A search among crystals that contain mercury for a specified bulk modulus

This brief records a search among 11 crystals that contain mercury for a bulk modulus of 52.36 GPa (tolerance 3.00 GPa). Each candidate is calculated in turn with SevenNet 0.13.0 at the SevenNet-0 level.

Earlier calculations provide the mean nearest-neighbour distance for every candidate, as given in the following table.

```
candidate   structure  mean nearest-neighbour distance (Å)
Zn5HgTe6           Cm                               2.6895
Cd7HgSe8           Cm                               2.6909
Mg5HgO6         P-6m2                               2.0835
Zr3Nb3Hg2         R32                               2.8071
Hg5Te3Se2          Cm                               2.7774
Mn5HgSe2S4       P3m1                               2.4668
ZnCd2HgSe4       P3m1                               2.6190
MgZnHg2Te4       Pmm2                               2.7663
Zn3CdHgS5         R3m                               2.4074
Cd7HgTe2S6       P3m1                               2.6069
Hg6Te3SeS2       P31m                               2.6839
```

Among crystals that contain mercury, a larger mean nearest-neighbour distance has in earlier results mostly gone together with a lower bulk modulus. The search makes use of this tendency. For the first candidate, Mg5HgO6, the bulk modulus comes out as 115.90 GPa. Being too high, the last result points to a larger mean nearest-neighbour distance. Cd7HgTe2S6, with 2.6069 Å, is calculated next and gives 44.27 GPa. Being too low, the last result points to a smaller mean nearest-neighbour distance. Mn5HgSe2S4, with 2.4668 Å, is calculated next and gives 51.28 GPa. Mn5HgSe2S4 meets the target with 51.28 GPa, after three runs.